The aim is to find the strain along [010] under uniaxial stress that brings the band gap of Sc2In2P3F3 (C2) to 1.400 eV, to within 0.009 eV. Each run is a calculation with evGW0@r2SCAN in VASP. All structures used here had previously been relaxed with HSE06. Calculations are available only at -3, -1.5, 0, +1.5 and +3 %.

The first run, at 0 %, gives 1.479 eV. The result lies above the target. Since one run cannot show the direction, a second one is made at −1.5 %. It yields 1.437 eV. On a straight line through the last two runs, the target falls at roughly −2.8 %. The next run is therefore at −3 %, which gives 1.397 eV. That is close enough to the target of 1.400 eV, and the search stops here.